## Screening crystals that contain aluminium for a target minimum direct gap

In this section, 15 crystals that contain aluminium were searched for one with a minimum direct gap of 3.9 eV to within 0.1 eV. The runs were made one after another with HSE06@PBE in GPAW. Relaxation of the crystal structures had been carried out earlier, with PBEsol.

The table below lists the mean atomic mass of the candidates, which was known before the search began.

| candidate | mean atomic mass (u) |
|---|---|
| Al2SbAs (Cm) | 62.7 |
| LuAlO3 (P6_3/mmc) | 50.0 |
| Al3In2Sb2As3 (Cm) | 77.9 |
| AlIn2SbP2 (I-4m2) | 73.4 |
| Y3Al3In2N8 (Cm) | 43.1 |
| YAlS3 (Imma) | 42.4 |
| AlGa2N3 (P6_3mc) | 34.7 |
| AlGaInAs3 (Cm) | 72.7 |
| GaAlN2 (Cm) | 31.2 |
| Al3SbP2 (I-4m2) | 44.1 |
| Al2GaBN4 (P3m1) | 23.8 |
| Al3GaAs2P2 (Pm) | 45.3 |
| Al2Ag2SeS3 (C2) | 55.6 |
| Al2GaInN4 (P4/mmm) | 36.8 |
| Al3In2AsP4 (Imm2) | 50.9 |

For crystals that contain aluminium, earlier work had found that the minimum direct gap tended to be smaller when the mean atomic mass was higher. This served as a guide in choosing candidates. A first calculation, for AlIn2SbP2, gave a minimum direct gap of 1.1 eV. The value lay below the target. The next candidate therefore had a lower mean atomic mass: YAlS3, with 42.4 u, which gave 2.2 eV. As the value was below the target, Al2GaBN4 was calculated next, having a lower mean atomic mass, 23.8 u. It gave 4.9 eV. A straight line through the last two results put the target at a mean atomic mass of about 30.7 u. Of the candidates left, GaAlN2 came nearest, at 31.2 u, and it gave 4.2 eV. A straight line through the two most recent results met the target at a mean atomic mass of about 34.4 u. Since AlGa2N3 came nearest with 34.7 u, it was taken next and gave 3.8 eV. This crystal matched the target, and the search was complete after five runs.